Target: a band gap of 0.654 eV, within 0.005 eV, for Na3Sb (P6_3/mmc). Setting varied: thickness of a film with (0001) faces. Method: PBE+D3(BJ) in CP2K 2026.2. All calculations use structures previously relaxed with r2SCAN. Only the settings 4.8, 9.5, 14.3 and 19.1 Å can be computed.

A first calculation at 9.5 Å returns 0.627 eV.

This is too low, and a single run does not show which way to go. A second run at 4.8 Å gives 0.651 eV. The value falls within the tolerance, and no further runs are needed.